We want to find, among 14 crystals of three elements, one with a band gap of 9.5 eV give or take 0.2 eV. Each candidate is calculated in turn using VASP with HSE06. The geometries going into these calculations come from a prior relaxation with PBEsol.

For every candidate the mean atomic mass is known in advance, as shown here.

| candidate | structure | mean atomic mass (u) |
|---|---|---|
| Si3GeC4 | P-43m | 26 |
| SrMgSe2 | P4/mmm | 67 |
| Tl3BiSe3 | R3m | 151 |
| SrCeO3 | P3m1 | 55 |
| ZnPb3Se4 | P3m1 | 125 |
| Zr3HfO8 | Pm | 48 |
| Pb3SeS2 | Immm | 127 |
| KHF2 | I4/mcm | 20 |
| CsNbS3 | Amm2 | 64 |
| CaMoO3 | I4/mcm | 37 |
| CoSbS | P2_13 | 71 |
| MgZn3Se4 | Pm-3m | 67 |
| NaNbO3 | P4mm | 33 |
| ZnIn2S4 | spinel | 60 |

Earlier results for crystals of three elements show that those with a higher mean atomic mass mostly have a smaller band gap. This guides which candidate to try next. We start with ZnPb3Se4, which gives 1.2 eV. That is too low, so we move to a crystal with a lower mean atomic mass: Si3GeC4, at 26 u. It gives 2.4 eV. We need to go up, so we try KHF2, whose mean atomic mass of 20 u is lower. The calculation gives 9.4 eV. This is the crystal we were looking for, and the search ends here.